Let's find which biaxial strain in the (111) plane brings the bulk modulus of ZnO (zinc blende) to 139.7 GPa, within 1.0 GPa. The calculations use PBEsol in Quantum ESPRESSO. Runs exist for 0, +1, +2 and +3 %. Those are the only settings we can pick from.

At 0 %, the first calculation comes out at 146.9 GPa. So the opening run was at the edge of the range, and it gave too high a value. There is no room to go further out, which means every remaining candidate is on one side. We take +1 % next and get 139.7 GPa. This is close enough to the target of 139.7 GPa, and we can stop.